Finding the share of Zn replaced by Cd that gives ZnO (zinc blende) a chosen density

This section looks for the share of Zn replaced by Cd that gives ZnO (zinc blende) a density of 6.21 g/cm³, allowing a tolerance of 0.04 g/cm³. The calculations were carried out with SevenNet-l3i5 in SevenNet. Because the available runs cover just 0, 25, 50, 75 and 100 %, the question can only be answered to the resolution of these settings.

The first run, at 25 %, gives 5.75 g/cm³. This is too low, and one run does not show which way to go, so a second run was made at 50 %. It gives 5.97 g/cm³. The last two runs, joined by a straight line, point to about 77 %. At 75 %, the closest setting to that, the value is 6.12 g/cm³. A straight line through the last two runs reaches the target at about 90 %. The nearest available setting is 100 %, which gives 6.22 g/cm³. This lies close enough to the target of 6.21 g/cm³, and the search was therefore stopped after four runs.